Screening crystals that contain antimony for a target Debye temperature

Search among 12 crystals that contain antimony for a Debye temperature of 430.49 K (tolerance 20.00 K). Each candidate run separately, SevenNet-0 in SevenNet 0.13.0.

Earlier calculations give the following volume per atom for the candidates.

| candidate | volume per atom (Å³) |
|---|---|
| In3SbAsP (P3m1) | 30.69 |
| Mg2Sb (antifluorite) | 27.16 |
| Ag3SbO4 (P-43n) | 15.88 |
| Li2TaSbO6 (R3) | 10.78 |
| NiSb2O6 (P-31m) | 11.85 |
| GaSb (zinc blende) | 30.04 |
| ThSbTe (P4/nmm) | 30.17 |
| KNaNbSbO6 (F-43m) | 12.95 |
| B6Sb2AsP3 (Pm) | 14.27 |
| AlInBiSb (R3m) | 35.24 |
| K2NbSbO6 (Fm-3m) | 13.22 |
| In2SbP (P3m1) | 31.41 |

Guide for the search: in earlier results for crystals that contain antimony, Debye temperature mostly falls as volume per atom rises, a larger volume per atom going with a lower Debye temperature.

The first candidate, K2NbSbO6, gives 636.02 K. Too high, so the search moves to a larger volume per atom. Ag3SbO4, with 15.88 Å³, gives 172.52 K. Linear estimate puts the volume per atom at about 14.40 Å³, so B6Sb2AsP3 (14.27 Å³) is next. It gives 448.73 K. Accepted as the crystal looked for. Total: three runs.